Search for the biaxial strain in the (010) plane that brings the volume per atom of AlIn2SbAs2 (Imm2) to 29.2 Å³, within 0.1 Å³. The values are calculated with PET-OMat-S in UPET. Only the following settings are available: -2.4, -1.2, 0, +1.2 and +2.4 %.

The search begins at 0 %, with a result of 29.7 Å³. Because stretching a crystal usually gives it more volume and the current value is too high, the next setting to try is -1.2 %. This yields 29.2 Å³. The target was 29.2 Å³. This result is within the tolerance, so the search ends.